**Tuning the mean nearest-neighbour distance of CdHgS2 (P3m1) by biaxial strain in the (0001) plane**

At which biaxial strain in the (0001) plane does the mean nearest-neighbour distance of CdHgS2 (P3m1) come to 2.557 Å, within 0.002 Å? We answer this with PBEsol calculations in VASP. Runs are available at -1.2, 0, +1.2 and +2.4 % and at no other setting.

Our first run uses 0 % and returns 2.534 Å.

The value so far is too low. Since stretching a crystal usually moves its atoms apart, the search moves to +2.4 %, which gives 2.557 Å. This falls inside the tolerance, and no further run is needed.